This memo reports a search among 12 crystals of three elements for one with an effective electron mass of 0.303 mₑ, to within 0.030 mₑ. Candidates are calculated one after another with PBE+D3(BJ) using VASP. Known values of the minimum direct gap, from earlier calculations, are as follows.

| candidate | structure | minimum direct gap (eV) |
|---|---|---|
| Sn2Se3S | P2_1/m | 0.59 |
| GeSnF8 | C2/m | 3.54 |
| P4S3O3 | C2 | 2.36 |
| ZnSn5O6 | Pm | 1.68 |
| AsPS3 | P2_1/c | 2.01 |
| SnPbI4 | P2/m | 1.88 |
| MgIn2Se4 | R-3m | 0.42 |
| AlH3O3 | P2_1/c | 5.61 |
| In8Se7S | P3m1 | 0.32 |
| Zr4SeS7 | P3m1 | 0.99 |
| InB3N4 | P-43m | 3.42 |
| BaPbF4 | P4/nmm | 4.15 |

As earlier results for crystals of three elements show, a larger minimum direct gap usually means a larger effective electron mass. Candidates are chosen with this in mind.

Starting with AlH3O3 gives an effective electron mass of 0.430 mₑ. That is too high, so a crystal with a smaller minimum direct gap is next: BaPbF4, with a minimum direct gap of 4.15 eV. It gives 0.608 mₑ. BaPbF4 goes against the rule of thumb, showing that minimum direct gap does not fully determine the result. Further candidates follow. Next, P4S3O3, picked for its smaller minimum direct gap of 2.36 eV because the last value was too high. It returns 0.630 mₑ. Against expectation, P4S3O3 lands further from the target. Minimum direct gap alone does not decide the outcome, and the search goes on. Next, MgIn2Se4, picked for its smaller minimum direct gap of 0.42 eV because the last value was too high. It returns 0.097 mₑ. Linear estimate from the last two results: a minimum direct gap of about 1.17 eV. The closest candidate left is Zr4SeS7, at 0.99 eV, which yields 0.578 mₑ. On a linear estimate, the target corresponds to a minimum direct gap of about 0.66 eV. Running Sn2Se3S, the closest remaining candidate at 0.59 eV, gives 0.296 mₑ. Target of 0.303 mₑ met. This crystal is the one the search was after.